For AlIn3N4 (Pm), the biaxial strain in the (100) plane giving a density of 6.160 g/cm³ (within 0.010 g/cm³) is determined by PET-OMat-S calculations in UPET 0.3.1. Runs can be made at -1.5, -0.75, 0, +0.75 and +1.5 % and at no other settings.

The first run, at 0 %, gives 6.091 g/cm³.
The result so far is too low. The search continues on the side indicated by the fact that stretching a crystal usually lowers its density, with −0.75 % giving 6.156 g/cm³.
The result is within tolerance, which ends the search after two runs.